Searching among crystals of three elements for a chosen minimum direct gap

In this example we have 12 crystals of three elements and want to find one whose minimum direct gap is 0.9 eV, within 0.2 eV. The minimum direct gap is calculated for one candidate at a time, using revTPSS in VASP 6.6.1. The structures used here were not relaxed with the same method but had been relaxed beforehand with r2SCAN. To guide the search, we use the mean atomic mass, which is already known for every candidate and is listed in the following table.

| candidate | structure | mean atomic mass (u) |
|---|---|---|
| Mg3ZnO4 | Cmmm | 25 |
| Cs2PbF6 | Fm-3m | 65 |
| Zr3Sn3N8 | R3 | 53 |
| AgAuF4 | I4/mcm | 63 |
| Hf2N2O | Cc | 80 |
| TiSiO4 | P321 | 23 |
| ZnPt3O6 | Cmmm | 75 |
| NaNO2 | Imm2 | 17 |
| InAgS2 | R-3m | 72 |
| BPS4 | I-4 | 28 |
| MgAl2C2 | P-3m1 | 20 |
| BPO4 | I-4 | 18 |

To choose among the candidates, we rely on earlier results for crystals of three elements. In those, a higher mean atomic mass has mostly been accompanied by a smaller minimum direct gap. The first candidate is MgAl2C2, and the calculation gives a minimum direct gap of 2.9 eV. To bring the value down toward the target, we pick a crystal with a higher mean atomic mass, namely Zr3Sn3N8 with 53 u. It yields 1.2 eV. From a linear estimate based on the last two results, the target lies at a mean atomic mass of about 59 u. Among those left, AgAuF4 is nearest (63 u) and gives 1.0 eV. This crystal therefore meets the target of 0.9 eV within the tolerance, and the search stops after three runs.